### Pressure and the density of CSO (R3m)

For CSO (R3m), which pressure gives a density of 2.15 g/cm³ within 0.04 g/cm³? Calculations with optPBE-vdW in VASP decide. Only the settings 0, 2, 4, 6 and 8 GPa are available for calculation.

Starting at 0 GPa: 1.54 g/cm³.

The value so far is too low. Since pressure raises the density, the next setting is 2 GPa, on the side this indicates. It gives 1.82 g/cm³.

The linear estimate is about 4.4 GPa, and the nearest setting available is 4 GPa. It gives 2.00 g/cm³.

A straight line through the last two runs reaches the target at about 5.7 GPa. The nearest available setting is 6 GPa, which gives 2.13 g/cm³.

This is close enough to the target, and the search ends here after four runs.